Calculations with PBEsol in VASP were run for BP (wurtzite) to find the pressure giving an elastic constant C13 of 64.98 GPa, within 2.00 GPa. Runs were limited to 0, 4, 8 and 16 GPa, and the answer was sought among these settings only.

Starting at 0 GPa, the calculation returned 27.69 GPa. The first result, obtained at the end of the available range, was too low. Only one direction was left to search, and 4 GPa was tried next. It gave 36.66 GPa.

Drawing a straight line through the last two results gave about 16.6 GPa for the target. The run at 16 GPa, the nearest possible setting, gave 64.42 GPa. This met the requirement, and no further runs were made.